Screening crystals of three elements for a target transverse speed of sound

The search covers 11 crystals of three elements for a transverse speed of sound of 1.52 km/s ± 0.09 km/s. Each candidate is calculated separately with MACE-MPA-0 in MACE 0.3.16. The table gives the known mean atomic mass of every candidate.

| candidate | mean atomic mass (u) |
|---|---|
| Ta6RhIr (Pm-3) | 173 |
| CsBiO2 (R-3m) | 93 |
| IrRuSi2 (P2_1) | 87 |
| Pd4SiGe3 (Pm) | 84 |
| TiAl3Ir2 (P-3m1) | 86 |
| Y4GaN5 (R-3m) | 50 |
| BaIrGe (P4/nmm) | 134 |
| ScIn3O6 (R32) | 49 |
| ZnSiN2 (P3m1) | 30 |
| Al5SbAs4 (I-4m2) | 56 |
| Al2GaN3 (Cmc2_1) | 28 |

For crystals of three elements, earlier results link a higher mean atomic mass to a lower transverse speed of sound in most cases. This trend guides which candidate comes next. The search starts with Pd4SiGe3: transverse speed of sound is 2.24 km/s. The value is too high. BaIrGe, whose mean atomic mass is higher at 134 u, gives 1.48 km/s. With this result inside the tolerance, this crystal is the answer. The search ends.